# Matching a set band gap for Ca2OsH6 (Fm-3m) by varying the biaxial strain in the (110) plane

Runs with HSE06 in VASP are used to determine the biaxial strain in the (110) plane at which Ca2OsH6 (Fm-3m) has a band gap of 4.02 eV, within 0.01 eV. These calculations start from structures that had already been relaxed with PBEsol. The settings open to calculation are limited to -1, 0, +1 and +2 %.

Starting at 0 %, the result is 4.06 eV.

As the result is too high and the direction is not yet known, a further run is made at +1 %. This gives 4.02 eV.

This lies within the tolerance, so the search ends here.